At which pressure does GaInSb2 (P3m1) have a density of 5.835 g/cm³, within 0.030 g/cm³? The calculations below, done with PET-OMAD-S in UPET, answer this. Runs are possible only at 0, 1.5, 3, 4.5 and 6 GPa.

Run one, at 0 GPa: 5.634 g/cm³.
The value so far is too low. Since pressure raises the density, the next run was 1.5 GPa, which gave 5.820 g/cm³.
This meets the target of 5.835 g/cm³ within the tolerance, and the search stops after two runs.